## Sifting through crystals of space group I4mm for a given maximum zone-centre phonon frequency without LO shift

Among 8 crystals of space group I4mm, the aim is one with a maximum zone-centre phonon frequency without LO shift of 357.7 cm⁻¹, give or take 20.0 cm⁻¹. The maximum zone-centre phonon frequency without LO shift is calculated with PET-OMat-S in UPET for one candidate after another.

For every candidate, the mean nearest-neighbour distance is known from previous calculations:

| candidate | mean nearest-neighbour distance (Å) |
|---|---|
| Ti2Nb2VN5 | 2.115 |
| HfPdBi | 2.911 |
| Cs2InSbBrCl5 | 2.941 |
| LaZnNi2Si | 2.490 |
| GdCo2GeSn | 2.529 |
| VWSi | 2.646 |
| LuScAlN3 | 2.086 |
| HfCrRuN3 | 2.084 |

Among crystals of space group I4mm, a larger mean nearest-neighbour distance has mostly gone together with a lower maximum zone-centre phonon frequency without LO shift in earlier results, and that pattern guides the search. Starting with GdCo2GeSn, the calculation gives 282.5 cm⁻¹. Below the target, then. Next in line is LaZnNi2Si, chosen for its smaller mean nearest-neighbour distance of 2.490 Å, and it gives 349.3 cm⁻¹. This is the crystal the search was looking for, found after two runs.